Finding a set formation energy among crystals that contain zirconium

Search over 14 crystals that contain zirconium for a formation energy of -3.64 eV/atom, within 0.10 eV/atom. Method: r2SCAN+rVV10. Program: the unnamed code. One candidate per run. The mean atomic mass is known for all candidates and is given here.

```
candidate           mean atomic mass (u)
Sr2ZrTiO6 (I4/m)                      41
Zr2TaSiC4 (P3m1)                      55
ZrTiPb2O6 (R3m)                       65
Y2ZrSiO7 (Cm)                         37
ZrC (zinc blende)                     52
Zr2SiSnO8 (Cmm2)                      38
Zr2Hf3Se10 (P-3m1)                   101
ZrTiPb2O6 (Pmm2)                      65
ZrMo3N4 (P-6m2)                       54
Li2ZrWO6 (P4/m)                       38
Ba2ZrGeO6 (Amm2)                      53
Zr3HfSe12 (Cm)                        87
Zr2Pb3O7 (I4/mmm)                     76
ZrSiGe4Sn2 (Pm)                       81
```

The choice follows a trend seen in earlier results for crystals that contain zirconium. There, a higher mean atomic mass mostly means a higher formation energy. Run 1 is Zr2Hf3Se10. Its formation energy comes out as -1.56 eV/atom. Too high. Next is a crystal with a lower mean atomic mass, ZrTiPb2O6 (R3m) at 65 u. Result: -2.68 eV/atom. Above the target. A lower mean atomic mass is needed, so ZrC comes next, with 52 u. Its result is -0.43 eV/atom. For ZrC, the value moved the wrong way. The mean atomic mass is not the only factor. The search goes on. As the result is too high, we proceed to Zr2SiSnO8, whose mean atomic mass of 38 u is lower. The calculation gives -2.98 eV/atom. That is too high. So the next candidate has a lower mean atomic mass: Y2ZrSiO7, with 37 u. It gives -3.62 eV/atom. This is the one that was looked for, with the target of -3.64 eV/atom met.